At which pressure does the lattice parameter c of W3MoSe8 (P-6m2) reach 25.0389 Å, within 0.0700 Å? We answer this with PBE+D3(BJ) calculations in VASP 6.6.1. The available settings are 0, 2, 4 and 8 GPa, and no others can be used for a run.

Our first calculation is at 0 GPa. It gives 25.5455 Å.

At this point the value is too high. Recall that pressure usually shortens the lattice parameters. Following this, we move to 2 GPa, which gives 25.0164 Å.

With this, we are within the tolerance of the target, and no further runs are needed.